The question here is which of 12 crystals of space group Cmmm has a volume per atom of 12.894 Å³, to within 0.400 Å³. We calculate the volume per atom for one candidate at a time with PBE in SIESTA 5.4.2.

For every candidate, the mean atomic mass is known in advance and is listed below.

```
candidate,mean atomic mass (u)
Zr3GeO8,39.52
YZnNi4,64.84
TiNbS4,44.84
In4Te3S,109.27
NbAg,100.39
InAg2Sn,112.32
TaW,182.39
TiWN,81.90
Al3Cu,36.12
VGaO4,30.78
W3S8,73.45
SiGeSn2O8,38.84
```

Earlier results for crystals of space group Cmmm show that those with a higher mean atomic mass mostly have a larger volume per atom, which guides the choice.

The search begins with VGaO4, giving 10.303 Å³. Since the value is too low, a crystal with a higher mean atomic mass comes next. That is TiNbS4, at 44.84 u, and it yields 20.179 Å³. The last two results, taken on a straight line, reach the target at a mean atomic mass of approximately 34.47 u. The candidate closest to this value is Al3Cu (36.12 u), for which the result is 15.177 Å³. The results gathered so far, together with the search rule, narrow the mean atomic mass of the wanted crystal to between 30.78 u and 36.12 u. As there are no untried candidates in that range, the search ends here. The closest we got was Al3Cu's value of 15.177 Å³.